In this example we search 11 crystals of space group Im-3m for a bulk modulus of 242.1 GPa, allowing 7.0 GPa, and we calculate the bulk modulus of one candidate at a time with PET-OMAD-S in UPET.

From earlier calculations we already know the mean nearest-neighbour distance of each candidate, as listed in the following table.

```
candidate  mean nearest-neighbour distance (Å)
Al4Ni3Os                                2.5148
Mg3CdAg4                                2.8467
Al4RuOs3                                2.5880
TaW7                                    2.7440
Al4Ni3Rh                                2.5106
Sc4CuRu3                                2.7477
Ti3Ru4Si                                2.6019
Sr3CaPb12                               3.4496
ReW3O12                                 1.8841
YSc3Ag4                                 2.9746
Sc3ZrRu4                                2.7514
```

Within crystals of space group Im-3m, earlier results show that a lower bulk modulus is mostly found together with a larger mean nearest-neighbour distance, and we let this guide the choice.

We start with Mg3CdAg4, whose bulk modulus comes out as 72.9 GPa.

To raise the result, a candidate with a smaller mean nearest-neighbour distance is selected: ReW3O12 (1.8841 Å), giving 237.5 GPa.

The result lies close enough to the target of 242.1 GPa, and this crystal is therefore the one sought.